For TiPt (CsCl type), we look for the pressure at which the density equals 13.362 g/cm³ within a tolerance of 0.030 g/cm³. The answer is found by running PBEsol calculations in GPAW at several settings. The settings available for runs are 0, 3, 6 and 9 GPa, and each run uses exactly one of them.

The initial run is made at 0 GPa and gives 13.014 g/cm³. The result up to here was too low. Given that pressure raises the density, the appropriate next setting was 6 GPa, and it gave 13.379 g/cm³. With this the search was complete, since the result is within the tolerance. Between the runs, exactly 13.362 g/cm³ would correspond to about 5.72 GPa, as estimated by interpolation.